**Tuning the lattice parameter a of FeS2 (Pnnm) by share of S replaced by Se**

Target: lattice parameter a of 4.7892 Å for FeS2 (Pnnm), within 0.0200 Å. Setting to vary: share of S replaced by Se. Calculations with PBE in Quantum ESPRESSO. We can compute at 0, 25, 50, 75 and 100 % and at no other settings.

At 0 % the value is 4.4397 Å. Too low at the first run, which sat at the edge of the settings. So we can only go one way. The next run uses 50 %. Result: 4.6309 Å. From a straight line through the last two results: about 91 %. Nearest setting, 100 %, gives 4.8029 Å. Close enough to 4.7892 Å. Search done after three runs.